The search covers 13 crystals of space group P-3m1 and seeks an elastic constant C44 of 172.52 GPa, within 6.00 GPa, using PET-OMat-S in UPET for one candidate after another.

For each candidate, the formation energy is already known from earlier calculations:

```json
[
  {"candidate": "Ni3CuAu2Sn6", "formation energy (eV/atom)": -0.202},
  {"candidate": "Ta3Al2W3C4", "formation energy (eV/atom)": -0.269},
  {"candidate": "ZnNiSn2", "formation energy (eV/atom)": -0.155},
  {"candidate": "TaV5Si2C4", "formation energy (eV/atom)": -0.562},
  {"candidate": "Hf8Al4CN3", "formation energy (eV/atom)": -1.012},
  {"candidate": "CaMg2N2", "formation energy (eV/atom)": -0.843},
  {"candidate": "ZrTi5N6", "formation energy (eV/atom)": -1.761},
  {"candidate": "LaGa2N3", "formation energy (eV/atom)": -0.265},
  {"candidate": "Ti3MoSi2", "formation energy (eV/atom)": -0.561},
  {"candidate": "LiIrS2", "formation energy (eV/atom)": -0.757},
  {"candidate": "ZrCr2N3", "formation energy (eV/atom)": -0.850},
  {"candidate": "ZrTaAlC", "formation energy (eV/atom)": -0.612},
  {"candidate": "In4NiCu7", "formation energy (eV/atom)": 0.038}
]
```

Earlier results for crystals of space group P-3m1 show that those with a higher formation energy mostly have a lower elastic constant C44. This guides the choice of candidates. A calculation for ZrCr2N3, the first candidate, gives an elastic constant C44 of 127.60 GPa. Too low. A candidate with a lower formation energy follows, namely Hf8Al4CN3 at -1.012 eV/atom, and yields 102.51 GPa. Contrary to the rule of thumb, the value for Hf8Al4CN3 lies further from the target, so other factors besides the formation energy play a part. Since the value lies below the target, the search picks ZrTi5N6, whose formation energy of -1.761 eV/atom is lower. It gives 168.46 GPa. The search ends here, after three runs, with this crystal as the answer.